The transverse speed of sound of crystals that contain ruthenium: locating a target value

We have 10 crystals that contain ruthenium. We look for one with a transverse speed of sound of 3.47 km/s, within 0.05 km/s. Each candidate is calculated separately with MACE-MPA-0, using MACE.

We already know the volume per atom of every candidate from earlier calculations. The values are as follows.

| candidate | volume per atom (Å³) |
|---|---|
| VIrRuGe (P4mm) | 13.8 |
| CoNiRu (I4mm) | 12.0 |
| ZrCrRu2 (P4/mmm) | 15.5 |
| NbRu4Mo (C2/m) | 15.1 |
| Ti2TaNbCu2Ru2 (Pmm2) | 15.0 |
| CoRu2W (P4/mmm) | 13.5 |
| NiRu2 (I4/mmm) | 13.1 |
| Nb2CuRu (P4/mmm) | 15.7 |
| Co2NiRuSi8 (R3m) | 13.6 |
| LiLaRu2O6 (Imm2) | 11.7 |

Earlier results for crystals that contain ruthenium show that those with a larger volume per atom mostly have a lower transverse speed of sound. We use this to choose the next candidate. First we calculate ZrCrRu2. This gives 2.64 km/s. This is too low. So we pick a crystal with a smaller volume per atom: NiRu2, with 13.1 Å³. It gives 3.45 km/s. This crystal meets the target of 3.47 km/s. We stop after two runs.